# Matching a required volume per atom within crystals of space group R3m

There are 13 crystals of space group R3m to choose from, and the goal is a volume per atom of 30.464 Å³ within 0.500 Å³. Candidates are calculated in turn with GFN1-xTB in tblite 0.8.0.

Here is the mean atomic mass for all candidates, which was known beforehand.

```
candidate   mean atomic mass (u)
Al2GaInP4                     45
Al5AsP4                       33
B4SbAs2P                      43
Ga7Sb2As4P                    76
Al6GaAs6P                     51
GaInAs2                       84
InBi3Te3                     161
Al2In2As3P                    67
Al7Sb2P5                      42
Si5Ge2Pb                      62
GaIn4As2P3                    77
GaB4P2N3                      22
Ga4InAs2P3                    64
```

In earlier results for crystals of space group R3m, the mean atomic mass and the volume per atom mostly rise together. A higher mean atomic mass therefore points to a larger volume per atom, and that guides the choice. Starting with Ga4InAs2P3, the calculated volume per atom is 23.393 Å³. Since the value falls short, a candidate with a higher mean atomic mass comes next. That is GaInAs2 (84 u), which gives 25.227 Å³. To bring the value up, the next candidate has a higher mean atomic mass: InBi3Te3 (161 u). The result is 30.350 Å³. The value is acceptably close to 30.464 Å³, which makes this crystal the answer.